**Crystals that contain lead: search for a prescribed band gap**

Among 11 crystals that contain lead, which one has a band gap of 3.531 eV, to within 0.100 eV? Candidates are calculated one after the other with HSE06 in VASP. The crystal structures used in these calculations had previously been relaxed with r2SCAN.

The following table lists the candidates and their known mean atomic mass.

```
candidate	mean atomic mass (u)
Pb4TeSe3 (R-3m)	149
Cd2PbS3 (P-3m1)	88
CdPb5Te6 (C2/m)	160
PbTiO3 (I4/m)	61
ZnPbSe2 (Pmn2_1)	108
Ca3PbF8 (Pm-3m)	40
SrPbO2 (P4/mmm)	82
CdPb4Te5 (I4/m)	158
HfTiPb2O6 (P4mm)	74
YNbPb2O6 (P4/mmm)	69
SrPt2PbO6 (P-6m2)	78
```

Previous calculations on crystals that contain lead show a tendency for the band gap to be smaller when the mean atomic mass is higher. This tendency informs the choice of the next candidate. Starting with YNbPb2O6, the result obtained is 2.475 eV. The value lies below the target. The search therefore moves to Ca3PbF8, whose mean atomic mass of 40 u is lower, and obtains 6.471 eV. Fitting a straight line to the last two points gives a mean atomic mass of roughly 61 u for the target. Among the candidates left, PbTiO3, with 61 u, is closest. Its result is 3.521 eV. With this result the search is complete after three runs. The crystal matches 3.531 eV within the tolerance.